# A search of crystals of space group P2_1/m by refractive index

I used r2SCAN in the unnamed plane-wave code to find which of 10 crystals of space group P2_1/m reaches a refractive index of 2.3. The tolerance was 0.1, and each run covered one candidate.

Each candidate's band gap is known from earlier calculations, as follows:

\begin{tabular}{lr}
\hline
candidate & band gap (eV) \\
\hline
Lu2Si2O7 & 5.703 \\
CsAsH2O4 & 4.822 \\
SiSn2N4 & 1.532 \\
CsPH2O4 & 5.984 \\
Ge2SnN4 & 1.624 \\
Y2Si2O7 & 5.997 \\
Ge2SiN4 & 3.470 \\
NaHO & 3.692 \\
Sc2Si2O7 & 5.119 \\
La2Si2O7 & 5.482 \\
\hline
\end{tabular}

Among crystals of space group P2_1/m, a larger band gap mostly goes with a lower refractive index. That is what earlier results show. It guided my choice here.

The first candidate is Sc2Si2O7. Its refractive index comes out as 1.9. That is too low. So the next candidate has a smaller band gap: NaHO, at 3.692 eV. It gives 1.5. The rule of thumb doesn't hold for NaHO. Its result moved away from the target, so band gap is not the whole story. To raise the value, SiSn2N4 (band gap 1.532 eV, so smaller) is tried: 2.3. That settles it, after three runs in total.